### Finding the biaxial strain in the (0001) plane that gives AlGaInN3 (P3m1) a set mean nearest-neighbour distance

This section looks at the mean nearest-neighbour distance of AlGaInN3 (P3m1). We look for the biaxial strain in the (0001) plane where it equals 1.9409 Å, within 0.0007 Å. All runs use MACE-MPA-0 in MACE 0.3.16. Only the following settings are possible for the runs: -2.25, -1.5, -0.75 and 0 %.

The first run is at -1.5 %. It gives 1.9463 Å. The value so far is too high. We know that stretching a crystal usually moves its atoms apart. So the next run used -2.25 %. It gave 1.9406 Å. That is close enough to the target of 1.9409 Å. The search stops here. By interpolation between the runs, the exact target of 1.9409 Å lies at about -2.211 %.